**Search over shear strain between [110] and [001] for a target mean nearest-neighbour distance of Si3Ge (P-4m2)**

I wanted to find the shear strain between [110] and [001] at which the mean nearest-neighbour distance of Si3Ge (P-4m2) reaches 2.352 Å, within 0.001 Å, using PBEsol calculations in VASP 6.6.1. My runs are restricted to a fixed set of settings, namely 0, +1.5, +3 and +4.5 %.

At 0 %, the first result was 2.368 Å. I started at the end of the available range and got a value that was too high. That leaves only the settings on one side, and I continued with +3 %, which gave 2.357 Å.

From a straight line through the last two runs I expected the target near +4.4 %. The run at +4.5 %, the nearest setting, gave 2.352 Å. The result lies within the tolerance of the target, so no further runs are needed.